## A search through crystals that contain boron for a wanted value of band gap

Which of 9 crystals that contain boron has a band gap of 0.5 eV, within 0.1 eV? The band gap is calculated with LDA in GPAW, one candidate at a time. The crystal structures used here had been relaxed beforehand with HSE06. The table below lists the candidates with their mean atomic mass, which is already known.

| candidate | structure | mean atomic mass (u) |
|---|---|---|
| InCu2BS4 | I-4 | 48 |
| AlB2N3 | P-4m2 | 15 |
| NaBF4 | Cmcm | 18 |
| Al2B4Sb2As3P | Cm | 50 |
| AlB2SbP2 | P3m1 | 39 |
| AlBPN | P3m1 | 21 |
| AlB2SbAsP | Cm | 46 |
| B4SbP3 | I-42m | 32 |
| B4AsP3 | I-42m | 26 |

Among crystals that contain boron, a higher mean atomic mass mostly goes with a smaller band gap, according to earlier results. This helps us choose the next candidate.

We start with InCu2BS4. The calculation gives 1.0 eV.

This is too high, so we turn to a crystal with a higher mean atomic mass: Al2B4Sb2As3P, with 50 u. It gives 0.5 eV.

This is the crystal we were looking for, so the search ends after two runs.